This search aimed to find the pressure that brings the mean nearest-neighbour distance of Rb2Se (antifluorite) to 3.3751 Å, within 0.0060 Å. All runs used PBEsol in GPAW 26.7.0. Runs were only possible at 0, 0.5, 1 and 2 GPa.

Starting at 0 GPa, we obtained 3.4385 Å. Because pressure usually brings the atoms closer together and the last result was too high, the next setting followed directly: 0.5 GPa. Its run gave 3.4046 Å. From a linear estimate through the last two runs, the target lay at about 0.94 GPa. We ran the nearest available setting, 1 GPa, and got 3.3749 Å. That met the target: 1 GPa, with 3.3749 Å, after three runs.